Using PBEsol in VASP, I look for the biaxial strain in the (0001) plane at which MgGeN2 (P3m1) reaches a maximum zone-centre phonon frequency without LO shift of 842.01 cm⁻¹, within 1.00 cm⁻¹. The settings I can compute are limited to -2.25, -1.5, -0.75 and 0 %.

My first run is at 0 %. It gives 816.80 cm⁻¹. My first run used the setting at one end of the range, and its result came out too low. That leaves only settings on one side, so I ran -0.75 % next, which gives 824.99 cm⁻¹.

Fitting a straight line to the last two runs, I expect the target near -2.31 %. The run at -2.25 %, the nearest option, gives 841.59 cm⁻¹. The search ends at -2.25 %, which gives 841.59 cm⁻¹, within the tolerance. It took three runs.

For reference, I give the full list of runs in the order in which they were carried out.

| strain (%) | max. phonon at Γ, no LO shift (cm⁻¹) |
|---|---|
| 0 | 816.80 |
| -0.75 | 824.99 |
| -2.25 | 841.59 |